### Worked example: choosing from crystals of four elements by formation energy

Among 11 crystals of four elements, which one has a formation energy equal to -1.8256 eV/atom, to within 0.1000 eV/atom? We answer this by calculating the formation energy of candidates in turn, using PBEsol in VASP. For each candidate the mean nearest-neighbour distance has been calculated before, and the values are listed in the table.

| candidate | mean nearest-neighbour distance (Å) |
|---|---|
| LaEuP2O8 (I-4m2) | 1.69 |
| HfNbAlC (P-3m1) | 2.37 |
| AlGaAsP (I2_12_12_1) | 2.39 |
| Mg2SiPbP4 (I-4) | 2.37 |
| Zn6Te3Se2S (Pm) | 2.45 |
| ScAl3Cu2O8 (R-3m) | 1.93 |
| ZrNbSi2O8 (I-4m2) | 1.71 |
| Sc6SiSnB (P-6) | 2.68 |
| HfTi4NbN6 (P3m1) | 2.13 |
| Y2Sc2InN5 (R-3m) | 2.31 |
| ZrNiPt2Ge4 (Pm) | 2.48 |

We are guided by earlier results for crystals of four elements: within this group, a larger mean nearest-neighbour distance mostly goes with a higher formation energy. We begin with Mg2SiPbP4, and its formation energy is found to be -0.2421 eV/atom. That is too high, so we turn to a crystal with a smaller mean nearest-neighbour distance: ScAl3Cu2O8, whose mean nearest-neighbour distance is 1.93 Å. It gives -2.4004 eV/atom. The straight line through the last pair of results reaches the target at a mean nearest-neighbour distance of about 2.05 Å. We therefore take HfTi4NbN6, whose mean nearest-neighbour distance is 2.13 Å, and find -1.8240 eV/atom. With this result we have found the crystal sought, and the search ends.